### Matching a required minimum direct gap within a set of crystals that contain aluminium

From 12 crystals that contain aluminium, a crystal is to be identified whose minimum direct gap is 3.627 eV, within 0.100 eV. The minimum direct gap is obtained one candidate at a time from PBE calculations in CP2K.

The formation energy of each candidate is known from earlier calculations and is listed below.

```
candidate       structure  formation energy (eV/atom)
YSc2Al3N6            C2/m                      −1.307
AlGa3InP5            Imm2                      −0.457
La2ScAl3O9           Cmmm                      −3.092
Li2Al2SiGe3O12         P1                      −2.186
LiAlW2O8               P2                      −2.405
VAlSn2O8              I-4                      −1.853
ScAl4GaN6              Cm                      −1.256
AlGa2In2N5          I-4m2                      −0.394
ScAlAs2               R3m                      −0.628
Al5P4N                R3m                      −0.589
AlAsO4                I-4                      −1.854
Al4SbAs2P           I-42m                      −0.446
```

The choice is guided by earlier results for crystals that contain aluminium: where the formation energy is higher, the minimum direct gap mostly takes a smaller value. The first crystal calculated is AlGa3InP5, with a result of 1.362 eV. The result lies below the target. The next choice is therefore Li2Al2SiGe3O12, whose formation energy of −2.186 eV/atom is lower. Its result is 3.655 eV. The search is thus complete: this crystal meets the requirement within the tolerance.